# Screening crystals of two elements for a target effective hole mass

Calculations with PBE+D3(BJ) in PySCF, done for one candidate at a time, are used to find which of 9 crystals of two elements has an effective hole mass of 0.26 mₑ, within 0.01 mₑ. Geometries come from an earlier relaxation with PBEsol.

Earlier calculations give the following values of minimum direct gap for the candidates.

```
candidate           minimum direct gap (eV)
BP (wurtzite)                          2.79
CdTe (zinc blende)                     0.84
AlSb (zinc blende)                     1.61
InP (wurtzite)                         0.71
GaN (wurtzite)                         1.93
InP (zinc blende)                      0.62
GaP (wurtzite)                         1.39
AlP (wurtzite)                         2.46
AlN (wurtzite)                         4.30
```

Guiding the choice is a trend seen in earlier results for crystals of two elements: a larger minimum direct gap mostly goes with a larger effective hole mass. For InP (wurtzite), the first candidate, the result is 0.16 mₑ. For GaP, chosen for its larger minimum direct gap of 1.39 eV after a result that was too low, the calculation gives 0.26 mₑ. With this crystal found, the search is complete after two runs.